Sought is the share of Te replaced by Ge that brings the lattice parameter a of CdTe (wurtzite) to 4.5682 Å, to within 0.0050 Å, as calculated with PBEsol in CP2K. Results can be obtained for 0, 5.56, 12.5 and 25 %, and for no other settings.

A first calculation at 25 % yields 4.4916 Å. Result of the first run: too low, at an extreme setting. That leaves the settings on one side only. Next: 5.56 %, which gives 4.5822 Å. Since the target falls between the values at 5.56 % and 25 %, 12.5 % is tried, giving 4.5581 Å. Conclusion: no setting meets the target. 5.56 % and 12.5 % are neighbours, and the target of 4.5682 Å falls between their results without either coming within the tolerance. Closest is 12.5 % at 4.5581 Å, and linear interpolation puts the target near 9.6 %.

Listed below, in order of execution, are the runs described so far.

```json
[
  {"share replaced (%)": 25, "a (Å)": 4.4916},
  {"share replaced (%)": 5.56, "a (Å)": 4.5822},
  {"share replaced (%)": 12.5, "a (Å)": 4.5581}
]
```